We search 12 crystals of four elements for one with a minimum direct gap of 1.32 eV to within 0.10 eV. Candidates are calculated one after another using r2SCAN in VASP. The crystal structures had been relaxed with PBEsol before these calculations.

The table below lists the known mean atomic mass of every candidate.

```
candidate    structure  mean atomic mass (u)
AgSbSO            P3m1                 69.42
YScAlN3           P3m1                 33.81
Zn6Te3SeS2        P31m                 76.51
LiSnBO4            I-4                 28.64
BiSb3Te4Se2         Cm                124.26
BaSrHf2O6         Cmmm                 67.79
Mg2ZnHg2Te5         Cm                115.32
YCuSO              R3m                 50.13
SrAgSF          P4/nmm                 61.64
Cs2SnPbCl6      P4/mmm                 80.44
SiGePbN4            Pm                 51.99
Li2ZnGeO4         C2/m                 26.99
```

The choice of the next candidate follows a tendency seen in earlier results for crystals of four elements, where a higher mean atomic mass mostly goes with a smaller minimum direct gap.

A first calculation for LiSnBO4 yields 3.69 eV.

This is too high, so a crystal with a higher mean atomic mass comes next: Cs2SnPbCl6, whose mean atomic mass is 80.44 u. It gives 1.38 eV.

The search thus ends with this crystal, which meets the target within the tolerance.